Which of 10 indium-doped crystals has a substitution energy of 0.633 eV, within 0.090 eV? Candidates are calculated one after another with PBE in VASP. Each candidate's distance to the site's neighbours, taken from earlier calculations, is shown in the following table.

<table>
<tr><th>candidate</th><th>crystal structure</th><th>defect</th><th>mean distance to neighbours (Å)</th></tr>
<tr><td>BaSnO3</td><td>cubic perovskite</td><td>In-doped, cell of 40 atoms</td><td>2.16</td></tr>
<tr><td>PdPt3Si2</td><td>C222</td><td>In-doped, cell of 24 atoms</td><td>2.79</td></tr>
<tr><td>Ti2ZnPd</td><td>P4mm</td><td>In-doped, cell of 32 atoms</td><td>2.96</td></tr>
<tr><td>Au4PbBi</td><td>I-4m2</td><td>In-doped, −0.8% biaxial strain in the (001) plane, cell of 24 atoms</td><td>3.37</td></tr>
<tr><td>Si3Ge3N8</td><td>R3</td><td>In-doped, cell of 28 atoms</td><td>2.08</td></tr>
<tr><td>ZrO2</td><td>P4_2/nmc</td><td>In-doped, cell of 24 atoms</td><td>2.14</td></tr>
<tr><td>Al2GaN3</td><td>Cmc2_1</td><td>In-doped, cell of 24 atoms</td><td>2.12</td></tr>
<tr><td>CdSO4</td><td>Pmn2_1</td><td>In-doped, cell of 24 atoms</td><td>2.45</td></tr>
<tr><td>ZnCr2S4</td><td>spinel</td><td>In-doped, cell of 28 atoms</td><td>2.49</td></tr>
<tr><td>MgSnAs2</td><td>I-42d</td><td>In-doped, cell of 32 atoms</td><td>2.67</td></tr>
</table>

Earlier results for indium-doped crystals show that those with a larger distance to the site's neighbours mostly have a lower substitution energy. This guides the choice among the candidates.

In-doped Si3Ge3N8 comes first. Its substitution energy is 2.500 eV. Too high a value calls for a larger distance to the site's neighbours. The candidate In-doped ZnCr2S4, with 2.49 Å, is calculated next and gives 0.940 eV. From a linear estimate the target lies near a distance to the site's neighbours of 2.57 Å. Among the candidates left, In-doped MgSnAs2 at 2.67 Å is closest. It returns 0.489 eV. Results so far, together with the search rule, put the distance to the site's neighbours of the sought crystal between 2.49 Å and 2.67 Å. Among the untried candidates, none lies in this range, so the search stops here after three runs. The closest value, 0.489 eV, was that of In-doped MgSnAs2.